The question is which of 13 films that contain sulfur has an ionisation energy of 5.557 eV, within 0.070 eV. The ionisation energy is calculated one candidate at a time with PBE in the unnamed code.

Earlier calculations provide one band gap per candidate. The table lists these values.

| candidate | crystal structure | film | band gap (eV) |
|---|---|---|---|
| Pb4TeSeS2(11-20) | R3m | 6.6 Å | 0.725 |
| Zn2SeS(11-20) | – | 8 Å, S at the surface | 2.150 |
| Hg3TeS2(11-20) | P3m1 | 8.8 Å | 0.740 |
| MgZn4S5(11-20) | R3m | 7.8 Å | 2.643 |
| Cd5Se2S3(010) | Cm | 6.4 Å | 1.625 |
| SnPbTeS(11-20) | R3m | 6.6 Å | 0.466 |
| Cd5SeS4(11-20) | R3m | 6.3 Å | 1.681 |
| LiCuS(11-20) | P6_3/mmc | 5.8 Å | 1.947 |
| Al2CS(11-20) | R3m | 13.8 Å | 0.868 |
| Zn3CdS4(11-20) | P3m1 | 9.8 Å | 2.160 |
| AgGaS2(110) | I-42d | 10.2 Å | 1.572 |
| MgZnCd2S2O2(110) | Amm2 | 7.0 Å | 1.466 |
| Pb6Te2SeS3(110) | P2/m | 3.8 Å | 0.402 |

The choice of candidates follows a trend seen in earlier results for films that contain sulfur. In these, a larger band gap usually comes with a higher ionisation energy.

The first candidate is SnPbTeS(11-20). Its ionisation energy comes out as 4.445 eV. The target is higher than this result. A candidate with a larger band gap is therefore chosen. Cd5Se2S3(010), at 1.625 eV, gives 5.799 eV. From a linear estimate through the last two points, the target lies at a band gap of about 1.418 eV. MgZnCd2S2O2(110), at 1.466 eV, comes closest and returns 5.628 eV. The target is lower than this result. A candidate with a smaller band gap is therefore chosen. Al2CS(11-20), at 0.868 eV, gives 4.730 eV. The search does not find the wanted crystal. Its band gap is expected between 0.868 eV and 1.466 eV, according to the results and the guiding rule. No untried candidate has a band gap in that interval. The best result so far belongs to MgZnCd2S2O2(110), with 5.628 eV. This conclusion rests on four runs in total.